Find one of 10 crystals of space group Ama2 that contain selenium whose formation energy is −0.29 eV/atom, within 0.01 eV/atom. You compute the candidates one after another using MACE-MPA-0 in MACE 0.3.16.

Previous calculations supply the mean nearest-neighbour distance of all candidates, listed below.

```
candidate    mean nearest-neighbour distance (Å)
In2CdSe4                                  2.6253
Ga4TeSeS2                                 2.5959
CdAg2SiSe4                                2.4390
AlInAg2Se4                                2.4879
In2CdTe2Se2                               2.6987
SnPb2Se4                                  2.7039
GaInAg2Se4                                2.5299
MgAg2GeSe4                                2.4989
CdCu2SiSe4                                2.3930
Ag2GePbSe4                                2.5471
```

Earlier results for crystals of space group Ama2 that contain selenium show that a larger mean nearest-neighbour distance mostly goes with a lower formation energy. We use this to choose the next candidate. First you compute SnPb2Se4 and get −0.45 eV/atom. Since the value falls short of the target, Ag2GePbSe4 comes next, with a smaller mean nearest-neighbour distance of 2.5471 Å. It gives −0.29 eV/atom. The value is close enough to −0.29 eV/atom, so this crystal is the answer.